Tuning the strain normal to the plane of Ga3InSe3S (P3m1) by biaxial strain in the (0001) plane

The question is which biaxial strain in the (0001) plane gives Ga3InSe3S (P3m1) a strain normal to the plane of 1.3 %, within 0.1 %. It was answered by calculations with PBE+D3(BJ) in VASP 6.6.1. Bear in mind that we can only look at -2, -1, +1 and +2 %, since those are the settings for which runs can be done here.

Starting from +2 %, the first result is -1.4 %. The value so far is too low. Since a crystal that is stretched in a plane usually gets thinner across it, the next setting to try is +1 %, which gives -0.7 %. From the last two runs, a linear estimate places the target at about -1.9 %. At -2 %, the closest available setting, the result is 1.3 %. That meets the target within the tolerance, which ends the search after three runs.